# Search over biaxial strain in the (110) plane for a given volume per atom of BaTiO3 (cubic perovskite)

The question is which biaxial strain in the (110) plane brings the volume per atom of BaTiO3 (cubic perovskite) to 13.41 Å³, with a tolerance of 0.02 Å³. It is answered with CHGNet 0.3.0 calculations in the chgnet package. Results can be obtained for 0, +0.8, +1.6 and +2.4 %, and for no setting in between or beyond.

At 0 %, the first calculation gives 13.15 Å³.

The next run uses +1.6 % and gives 13.42 Å³. It was chosen because the value so far is too low and stretching a crystal usually gives it more volume. This run is within the tolerance. No further settings are tried.